The aim was to find the biaxial strain in the (10-10) plane at which the strain normal to the plane of Si5Ge7 (P3m1) reached -0.53 %, within 0.10 %. This was answered with r2SCAN calculations in GPAW 26.7.0. Runs were possible only at the following settings: -3, -1.5, +1.5 and +3 %.

At +3 %, the first run gave -1.28 %. With the value so far too low, the search moved to the side indicated by the physics, because a crystal that is stretched in a plane usually gets thinner across it. The run at -1.5 % gave 0.64 %.

The last two runs, joined by a straight line, met the target near +1.2 %. The next run used +1.5 %, as near as was available, and gave -0.58 %. This was close enough to -0.53 %, and the search was closed after three runs.